### Selection of a crystal by formation energy from crystals that contain tantalum

Calculations with PBEsol in VASP are made for one candidate at a time, to find which of 10 crystals that contain tantalum has a formation energy of -1.14 eV/atom within 0.04 eV/atom. The volume per atom of each candidate is known from earlier calculations and is listed below.

| candidate | structure | volume per atom (Å³) |
|---|---|---|
| Ta4VN5 | I4/m | 10.2 |
| TaAl2Co | I4/mmm | 14.3 |
| Ta2CN | P3m1 | 13.3 |
| Ti2TaVSi6Ge2 | C2 | 14.0 |
| Ta3NbSi4 | Pmm2 | 15.6 |
| ScTaNO | P-6m2 | 10.7 |
| Ta2MnFe | P4/mmm | 13.8 |
| Ta2NbC3 | Cmcm | 11.0 |
| TaCo2Sn | Heusler | 14.0 |
| Ta2AlC | P6_3/mmc | 14.1 |

Earlier results for crystals that contain tantalum indicate that a larger volume per atom mostly comes with a higher formation energy, and the candidates are chosen with this in mind. The search starts with Ta3NbSi4, giving -0.37 eV/atom. The value lies above the target. The next candidate, Ta2CN, has a smaller volume per atom (13.3 Å³) and yields -0.40 eV/atom. Too high a value is obtained, so the search moves to a smaller volume per atom. For Ta2NbC3, with 11.0 Å³, the result is -0.67 eV/atom. Since the target has been exceeded, Ta4VN5 is chosen for its smaller volume per atom of 10.2 Å³, and it gives -1.11 eV/atom. This crystal matches the target of -1.14 eV/atom, and the search is stopped.